For ZrTiPb2O6 (Amm2), we search for the pressure that brings the lattice parameter b to 7.9465 Å within 0.0090 Å. Each run is a PBEsol calculation in VASP 6.6.1. For this question the available settings are 0, 5, 10 and 15 GPa. Intermediate values cannot be run.

We start at 10 GPa and obtain 7.8838 Å. The result so far is too low, and pressure usually shortens the lattice parameters. On that basis the search continues with 5 GPa, which returns 7.9466 Å.

With this result inside the tolerance, the search is complete. It took two runs in total. For reference, interpolating between runs gives about 5.01 GPa as the setting for exactly 7.9465 Å.